# Screening films that contain iron for a target net spin moment per atom

Among 13 films that contain iron, one with a net spin moment per atom of 2.22 μB to within 0.07 μB is sought. Candidates are calculated one after another, using PBE in Quantum ESPRESSO 7.5.

Values of density of states near the Fermi level for the candidates, as obtained in earlier calculations, are collected below.

```json
[
  {"candidate": "Fe2RuOs(110)", "crystal structure": "–", "film": "8 Å, Os at the surface", "DOS within 0.2 eV of the Fermi level (states/eV per atom)": 1.31},
  {"candidate": "Fe4Ni(010)", "crystal structure": "Fmmm", "film": "4.0 Å", "DOS within 0.2 eV of the Fermi level (states/eV per atom)": 1.16},
  {"candidate": "Mn2Fe3Co5(010)", "crystal structure": "–", "film": "10 Å, Mn at the surface", "DOS within 0.2 eV of the Fermi level (states/eV per atom)": 0.92},
  {"candidate": "FeNi(110)", "crystal structure": "P4mm", "film": "7.1 Å", "DOS within 0.2 eV of the Fermi level (states/eV per atom)": 1.07},
  {"candidate": "FePt2Mo(100)", "crystal structure": "–", "film": "9 Å, Fe at the surface", "DOS within 0.2 eV of the Fermi level (states/eV per atom)": 1.03},
  {"candidate": "Fe2CuAuSb2(001)", "crystal structure": "–", "film": "8 Å, Sb at the surface", "DOS within 0.2 eV of the Fermi level (states/eV per atom)": 1.10},
  {"candidate": "YFeAsS(100)", "crystal structure": "P4/nmm", "film": "4.4 Å", "DOS within 0.2 eV of the Fermi level (states/eV per atom)": 0.51},
  {"candidate": "Al5Fe2Ni7(110)", "crystal structure": "–", "film": "14 Å, Fe at the surface", "DOS within 0.2 eV of the Fermi level (states/eV per atom)": 0.65},
  {"candidate": "FeB(001)", "crystal structure": "Pnma", "film": "8.0 Å", "DOS within 0.2 eV of the Fermi level (states/eV per atom)": 0.64},
  {"candidate": "SrCdFeO4(001)", "crystal structure": "–", "film": "12 Å, Cd at the surface", "DOS within 0.2 eV of the Fermi level (states/eV per atom)": 0.24},
  {"candidate": "BeFeNi2(110)", "crystal structure": "P4/mmm", "film": "3.6 Å", "DOS within 0.2 eV of the Fermi level (states/eV per atom)": 0.87},
  {"candidate": "FeCo(11-20)", "crystal structure": "R-3m", "film": "7.6 Å", "DOS within 0.2 eV of the Fermi level (states/eV per atom)": 1.24},
  {"candidate": "FeMo2(001)", "crystal structure": "Fmmm", "film": "6.4 Å", "DOS within 0.2 eV of the Fermi level (states/eV per atom)": 1.03}
]
```

Earlier results for films that contain iron show that those with a higher density of states near the Fermi level mostly have a larger net spin moment per atom. This guides the choice of candidates. Fe2CuAuSb2(001) is calculated first. Its net spin moment per atom is 0.98 μB. The result is too low. The next candidate therefore has a higher density of states near the Fermi level: FeCo(11-20), at 1.24 states/eV per atom, which gives 2.21 μB. This meets the target within the tolerance, and the crystal sought is thus identified.